A step-by-step screen of crystals that contain lithium for a wanted Debye temperature

Here we search among 8 crystals that contain lithium for a crystal with a Debye temperature of 294 K, give or take 10 K. Each candidate is calculated separately with MACE-MPA-0 in MACE 0.3.16.

The table below gives the mean atomic mass of each candidate, a value we already know before the search begins.

```
candidate              mean atomic mass (u)
LiNi3Cu3Ge (Amm2)                      55.8
LiAgTe (half-Heusler)                  80.8
NaLi2Ga3Se3S3 (P31m)                   48.3
Li5MoAs2N (P4/mmm)                     32.7
Li3AlGa2O6 (Cm)                        23.6
NaSr6LiIr2O12 (R32)                    51.5
LiAuTe (Fddd)                         110.5
LiPTeO6 (Imma)                         29.1
```

We can let earlier results guide the search. Among crystals that contain lithium, those with a higher mean atomic mass have mostly shown a lower Debye temperature.

1. Our first choice is Li3AlGa2O6. Its Debye temperature turns out to be 506 K.
2. Since the result is too high, the next candidate should have a higher mean atomic mass. NaSr6LiIr2O12, at 51.5 u, gives 377 K.
3. This is too high, so we next try a crystal with a higher mean atomic mass: LiNi3Cu3Ge, whose mean atomic mass is 55.8 u. It gives 341 K.
4. To bring the value down toward the target, we pick a crystal with a higher mean atomic mass, namely LiAgTe with 80.8 u. It yields 179 K.

At this point the search has come to an end without a match. Judging from the results so far and the rule that guided the search, the crystal we are looking for should have a mean atomic mass between 55.8 u and 80.8 u. However, none of the candidates we have not yet tried falls in that range, so there is nothing left to test. The closest result we obtained was that of LiNi3Cu3Ge, at 341 K, after four runs in total.